My aim was to find a crystal among 11 crystals that contain chlorine with a band gap of 1.40 eV, allowing a deviation of 0.20 eV. Each candidate was calculated separately with HSEsol in VASP. Before these calculations, I had relaxed the crystal structures with PBE+D3(BJ). For every candidate the mean atomic mass was known beforehand, as shown in the table.

| candidate | structure | mean atomic mass (u) |
|---|---|---|
| HfTiBr5Cl3 | P1 | 73.2 |
| BiSbI4Cl4 | Pmmm | 98.0 |
| CdCl2 | R-3m | 61.1 |
| CuBiAsCl | P3m1 | 95.7 |
| CuBiSbCl | P3m1 | 107.4 |
| HfCl3 | P6_3/mcm | 71.2 |
| CdCl2 | P-4m2 | 61.1 |
| NaBiCl4 | C2/m | 62.3 |
| CuBiPCl | P3m1 | 84.7 |
| Al2PBrCl2 | P2/m | 39.3 |
| CaCdCl4 | C2/m | 49.0 |

My choice was guided by a trend in earlier results for crystals that contain chlorine: those with a higher mean atomic mass mostly have a smaller band gap.

I started with CdCl2 (P-4m2), which gave 4.20 eV. Because the result was too high, I looked for a higher mean atomic mass and chose CuBiAsCl at 95.7 u. I got 1.28 eV. So this is the crystal I was searching for, and I stopped at this point.